Objective: find the thickness of a film with (001) faces at which the minimum direct gap of CaC2 (I4/mmm) reaches 1.571 eV, within 0.020 eV. Method: PBEsol calculations in the unnamed plane-wave code. The set of permitted settings is 6.3, 9.5, 12.7 and 15.8 Å. Runs outside this set are not possible.

At 15.8 Å, the first result is 1.342 eV. The extreme setting used first gave a value below the target, so the search continues on one side only, with 9.5 Å. The result is 1.561 eV. This satisfies the tolerance, so no further runs are needed. Total: two runs.